Question: which of the 12 crystals that contain aluminium reaches a band gap of 2.287 eV, within 0.090 eV? It is answered by calculating one candidate at a time with rVV10 in Quantum ESPRESSO. The crystal structures were relaxed beforehand with another method, PBEsol.

Each candidate's mean atomic mass is listed here:

\begin{tabular}{lr}
\hline
candidate & mean atomic mass (u) \\
\hline
ScAl2BN4 (P-42m) & 20.72 \\
AlGa2As3 (Cm) & 65.20 \\
Al2InP3 (I-4m2) & 43.62 \\
AlGaIn2S6 (P-6m2) & 51.87 \\
AlInBiAs (Pmm2) & 106.43 \\
Al5As2P3 (I-4m2) & 37.77 \\
Al2O3 (R-3c) & 20.39 \\
Al3In2As5 (I-4m2) & 68.52 \\
Y2AlInN4 (R3m) & 46.96 \\
AlGaIn2Bi2As2 (Pmm2) & 111.77 \\
Y6AlInN8 (P-42m) & 49.21 \\
Al2Cu (I4/mcm) & 39.17 \\
\hline
\end{tabular}

Since earlier results for crystals that contain aluminium mostly pair a higher mean atomic mass with a smaller band gap, this trend directs the search.

The first candidate is Al2InP3, with a band gap of 1.603 eV. Too low. Next is Al5As2P3, chosen for its lower mean atomic mass of 37.77 u, and it gives 1.481 eV. The result for Al5As2P3 moved away from the target, against the rule of thumb, so mean atomic mass is not all that counts. The search continues. To bring the value up, ScAl2BN4 is taken next, since its mean atomic mass is lower (20.72 u). The result is 2.265 eV. Here the crystal meets the target of 2.287 eV, and no further candidates need checking.